Which share of Ga replaced by In gives GaAlN2 (Cm) the density we want

Goal: find the share of Ga replaced by In at which the density of GaAlN2 (Cm) is 4.94 g/cm³, give or take 0.04 g/cm³. The calculations are done with PBE in the unnamed code. Only a fixed set of settings is available for runs, namely 0, 33.3, 66.7 and 100 %.

We start at 100 % and get 5.40 g/cm³. The first run already used the setting at one end of the range, and the result came out too high. That leaves only the settings on one side, so the next run uses 66.7 %, which gives 5.19 g/cm³.

From a straight line through the last two points, the target should be at roughly 27 %. At 33.3 %, the nearest setting, we get 4.92 g/cm³. That lands within the tolerance, so we are done after three runs.